Among 17 crystals that contain tungsten, we look for a minimum direct gap of 1.644 eV within 0.050 eV, calculating one candidate after another with GFN1-xTB in tblite.

Known values of the mean nearest-neighbour distance, from earlier calculations, are as follows:

| candidate | structure | mean nearest-neighbour distance (Å) |
|---|---|---|
| W3MoSe4S4 | Pmm2 | 2.4709 |
| W2SeS3 | Pmc2_1 | 2.4310 |
| W4Se7S | Pm | 2.4936 |
| WMoSeS3 | Pm | 2.4391 |
| W3MoSe3S5 | Cm | 2.4458 |
| WMoS4 | Pm | 2.4225 |
| WMoSe4 | Pmma | 2.5345 |
| W2Mo2Se7S | Pm | 2.5188 |
| W2SeS3 | P2/m | 2.4310 |
| W2Mo2Se3S5 | P3m1 | 2.4717 |
| W3MoS8 | Pmm2 | 2.4186 |
| WSeS | Imm2 | 2.4480 |
| WMoSe3S | Cm | 2.4830 |
| W4Se5S3 | Pm | 2.4611 |
| WMo3Se8 | P-6m2 | 2.5662 |
| W3MoSe8 | Imm2 | 2.5260 |
| W2Mo2TeS7 | P3m1 | 2.4548 |

The choice is guided by earlier results for crystals that contain tungsten: where the mean nearest-neighbour distance is larger, the minimum direct gap is mostly smaller.

The calculation for WMoSeS3, the first candidate, yields a minimum direct gap of 1.240 eV. This is too low, so the next candidate has a smaller mean nearest-neighbour distance: W3MoS8, with 2.4186 Å. It gives 1.599 eV. That meets the target of 1.644 eV within the tolerance. The search ends here, after two runs.